Screening crystals of space group Pmmn by Debye temperature

The aim is to find, among 10 crystals of space group Pmmn, a crystal whose Debye temperature is 197.91 K within 20.00 K. We use MACE-MPA-0 in MACE 0.3.16 and calculate one candidate at a time. We already know the mean atomic mass of all candidates. It is listed here.

```
candidate,mean atomic mass (u)
ZrNbC2,52
InAu2Sb,158
Cs3AgGe4,100
HfNb3C4,63
SiGe2SnO8,35
VCu3,60
Gd4BiSbO4,102
Pb2SeS,131
HfNb3Ge4,93
SrCo2AsP,62
```

Among crystals of space group Pmmn, a higher mean atomic mass has in earlier results mostly gone with a lower Debye temperature, and we use this to pick the next candidate. For VCu3, the first candidate, the Debye temperature is 364.96 K. Too high, so we pick a higher mean atomic mass. For HfNb3Ge4, with 93 u, we get 301.52 K. From the last two results, a linear estimate suggests a mean atomic mass of about 147 u. We take InAu2Sb, the nearest remaining crystal at 158 u, and get 134.96 K. A linear estimate from the last two results places the target near a mean atomic mass of 133 u. The closest remaining candidate is Pb2SeS, with 131 u. It gives 186.09 K. This crystal meets the target of 197.91 K, so the search stops after four runs.